Among 12 crystals of four elements, we look for one whose effective electron mass lies within 0.020 mₑ of 0.207 mₑ. The calculations use CP2K 2026.2 at the PBE+D3(BJ) level, one candidate at a time. Structural relaxation was carried out separately, using PBE, before the properties were calculated. The band gap of each candidate is known from earlier calculations and is listed below.

```
candidate     structure  band gap (eV)
Al3In2As3P2         R3m          0.716
Li2GeTeO6            R3          1.685
Li2GaInO4        C222_1          2.310
Si2SnCO8             C2          2.902
Zn3Ga2GeO8           Cm          0.933
Cd3Pb3Te4Se2       P3m1          0.529
AlGa6InP8            Pm          1.284
Al8GaInSb10          Cm          0.760
MgCdSn2O6            R3          1.577
Al8GaInAs10          Cm          1.166
MgZn2Cd3O6           Cm          0.371
Al3Ga2As3P2          Cm          1.455
```

In earlier results for crystals of four elements, crystals whose band gap is larger mostly have an effective electron mass that is larger as well. This trend steers the search.

The search starts with Li2GeTeO6. Its effective electron mass comes out at 0.531 mₑ.

As the value exceeds the target, a crystal with a smaller band gap is chosen next. This is MgZn2Cd3O6, at 0.371 eV, and the result is 0.112 mₑ.

A linear estimate from the last two results suggests a band gap of roughly 0.669 eV. The nearest remaining candidate is Al3In2As3P2, at 0.716 eV, which yields 0.077 mₑ.

Unexpectedly, Al3In2As3P2 moves the result away from the target, indicating that more than the band gap is at work. Further candidates are therefore calculated. As the value falls short of the target, a crystal with a larger band gap is chosen next. This is AlGa6InP8, at 1.284 eV, and the result is 0.115 mₑ.

The result lies below the target. We therefore move to a larger band gap and try MgCdSn2O6 (1.577 eV), which gives 0.212 mₑ.

As this falls within the tolerance, the search ends with this crystal after five runs.